## The basal-plane lattice thermal conductivity at 300 K of AlN (wurtzite) as we varied the biaxial strain in the (0001) plane

What we set out to find was the biaxial strain in the (0001) plane that brought the basal-plane lattice thermal conductivity at 300 K of AlN (wurtzite) to 303 W/(m K) within 3 W/(m K), using PET-MAD-S 1.6+D3(BJ) calculations in UPET 0.3.1. Only the settings -2.25, -1.5, -0.75 and 0 % are admissible for the calculations.

We opened with a run at 0 %. It returned 284 W/(m K). That first run, at the outermost setting, gave a value that was too low. Nothing lay past it, so we went the other way to −0.75 %, and the result was 305 W/(m K). This result was close enough to the target of 303 W/(m K), and the search ended after two runs.